Goal: a band gap of 1.535 eV ± 0.010 eV for GaInO3 (R32), by varying the biaxial strain in the (0001) plane. Calculations: PBEsol, VASP 6.6.1. The available settings are -1, -0.5, 0, +0.5 and +1 %, and no others.

At 0 %: 1.594 eV.
Too high, but which way to go is not yet known. At −0.5 %: 1.647 eV.
Drawing a straight line through the last two results gives roughly +0.56 %. The closest setting, +0.5 %, yields 1.536 eV.
This matches 1.535 eV within the tolerance. The search ends after three runs.

Here are the runs in the order they were carried out.

```
strain (%)  band gap (eV)
0                   1.594
−0.5                1.647
0.5                 1.536
```